# Biaxial strain in the (111) plane and the maximum zone-centre phonon frequency without LO shift of MgO (rock salt)

The aim of this series of runs is to find the biaxial strain in the (111) plane at which the maximum zone-centre phonon frequency without LO shift of MgO (rock salt) reaches 395 cm⁻¹, within 5 cm⁻¹. Each run is an LDA calculation in Quantum ESPRESSO. Calculations in this data set can be run only at -1.5, 0, +1.5 and +3 %, and no intermediate settings are available.

The first run, at 0 %, gives 409 cm⁻¹. The value is above the target. Since one run alone does not tell in which direction to go, a second one follows at -1.5 %, giving 434 cm⁻¹. From a straight line through the previous two points, the target should lie at about +0.8 %. The run at +1.5 %, the closest setting available, returns 386 cm⁻¹. No setting met the tolerance. 0 % and +1.5 % are neighbouring settings whose results lie on either side of the target of 395 cm⁻¹, but neither comes close enough. The closer of the two is +1.5 %, with 386 cm⁻¹, and a straight line between the two results reaches the target at about +0.9 %.